## Crystals that contain indium: locating a crystal with a chosen band gap

This search covers 9 crystals that contain indium. We seek a band gap of 0.26 eV within 0.04 eV. Each candidate is calculated in turn with LDA in GPAW. The structures come from an earlier relaxation with PBEsol. We already know the mean atomic mass of all candidates. The table shows it.

| candidate | mean atomic mass (u) |
|---|---|
| AlGaIn2AsP3 (Cm) | 61.8 |
| InTlAu2S4 (P222_1) | 105.2 |
| InCu (P3m1) | 89.2 |
| GaIn3O6 (R-3) | 51.0 |
| AlGa2In3P6 (C222) | 58.1 |
| Al2Ga3InAs6 (Cm) | 69.0 |
| InCd2SbO2 (I4/mmm) | 82.2 |
| In2SbAs (Cm) | 106.6 |
| In2CuAg (P3m1) | 100.3 |

This trend holds for crystals that contain indium in earlier results: a higher mean atomic mass mostly means a smaller band gap. It guides the next choice.

For AlGa2In3P6, the first candidate, the band gap is 1.09 eV. This is too high, so a crystal with a higher mean atomic mass is next: InCu, with 89.2 u. It gives 0.00 eV. By a straight line through the last two points, the target lies near a mean atomic mass of 81.8 u. We take InCd2SbO2, with 82.2 u, and obtain 0.00 eV. Below the target, the search moves to a lower mean atomic mass and takes Al2Ga3InAs6 (69.0 u). This gives 0.38 eV. The search ended without a match. The results so far and the search rule place the wanted mean atomic mass between 69.0 u and 82.2 u. No untried candidate falls in that range. The closest result was that of Al2Ga3InAs6, at 0.38 eV.